## Which of the crystals that contain sulfur has the wanted maximum zone-centre phonon frequency without LO shift

We look for a crystal among 10 crystals that contain sulfur with a maximum zone-centre phonon frequency without LO shift of 411.65 cm⁻¹, to within 7.00 cm⁻¹. Each candidate is calculated separately, using r2SCAN in VASP 6.6.1. Earlier calculations have already provided the mean nearest-neighbour distance of these candidates. They are listed here.

```
candidate     structure  mean nearest-neighbour distance (Å)
ZrS2              Fd-3m                                2.571
Na2S       antifluorite                                2.810
Cd3Se2S           I-4m2                                2.607
SiS2              I-42d                                2.136
Cd5Se2S3            R3m                                2.568
Co2SO             P-6m2                                2.170
MgHgS2              R3m                                2.479
Sn2PbS3           P-3m1                                2.921
Hg4TeSe2S          P3m1                                2.662
GaCuS2           P4/mmm                                2.473
```

Among crystals that contain sulfur, a larger mean nearest-neighbour distance has mostly gone with a lower maximum zone-centre phonon frequency without LO shift in earlier results, and the search uses this to choose the next candidate.

First up is SiS2, with a result of 546.07 cm⁻¹. The target lies below this result, so the search continues with GaCuS2, which has a larger mean nearest-neighbour distance of 2.473 Å. It yields 317.78 cm⁻¹. The result is below the target. We move to a crystal with a smaller mean nearest-neighbour distance, Co2SO at 2.170 Å, and obtain 415.20 cm⁻¹. Its result is within the tolerance, so the search stops here with this crystal as the answer.